Step by step: screening crystals of three elements for their transverse speed of sound

The task is to pick, from 12 crystals of three elements, the one whose transverse speed of sound is 2.1 km/s within 0.1 km/s. We work through the candidates one by one, using MACE-MPA-0 in MACE. Each candidate's mean atomic mass is known in advance and appears in the table.

```
candidate,structure,mean atomic mass (u)
LaSeO,Cmce,78
NbAlN2,R-3m,37
MnCoPd2,Pmmm,82
TaSbO5,Cc,55
Zn2Hg3Te5,Imm2,137
AgBiO2,R-3m,87
In5As4P,I-4m2,90
HfNbO4,P-42_1m,56
BaPd2P2,I4/mmm,82
CaLiBi,half-Heusler,85
ZrNiGe2,P4/nmm,74
Ga4InN5,R-3m,46
```

For crystals of three elements, earlier results suggest that a higher mean atomic mass usually goes with a lower transverse speed of sound. This helps us decide which candidate to try.

To begin, we take NbAlN2, which gives 4.9 km/s.

The result is above the target. Following the rule of thumb, we move to a higher mean atomic mass and choose In5As4P (90 u), which gives 2.1 km/s.

This lies within the tolerance, so the search ends with this crystal.